For Zn3CdSeS3 (R3m), I determine with PBEsol calculations in VASP 6.6.1 the biaxial strain in the (0001) plane at which the density comes to 4.65 g/cm³ within 0.01 g/cm³. Only the settings 0, +1, +2 and +3 % could be computed, so the answer has to be chosen from among them.

My first run, at 0 %, gives 4.71 g/cm³.

At this point my result was too high. It is known that stretching a crystal usually lowers its density, so the next setting I chose was +1 %, and it yielded 4.65 g/cm³.

This matches the target of 4.65 g/cm³ within the tolerance, so I stopped the search after two runs.